**Which of the crystals of space group P2_1/c has the wanted Young's modulus**

So here's the problem: of 9 crystals of space group P2_1/c, which one has a Young's modulus of 179 GPa, to within 7 GPa? We'll compute the Young's modulus one candidate at a time, with SevenNet-0 in SevenNet.

We can start from what earlier calculations tell us, namely the formation energy of each candidate:

\begin{tabular}{lr}
\hline
candidate & formation energy (eV/atom) \\
\hline
TaNbO4 & -2.56 \\
MgPdTe4 & -0.43 \\
SrMgO4 & -1.72 \\
Na2TaSbO6 & -2.15 \\
ScTaO4 & -3.23 \\
NiPdGe2 & -0.35 \\
HfO2 & -3.59 \\
LuScAl2S6 & -1.39 \\
Al9Ru2 & -0.44 \\
\hline
\end{tabular}

So for crystals of space group P2_1/c, the earlier results suggest a rule: when the formation energy is higher, the Young's modulus is mostly lower. We use that to pick candidates.

First we calculate Al9Ru2. The result is 36 GPa. Too low. We go to a lower formation energy and take TaNbO4, whose formation energy is −2.56 eV/atom. That gives 181 GPa. With 181 GPa, TaNbO4 is within the tolerance, and we can stop after two runs.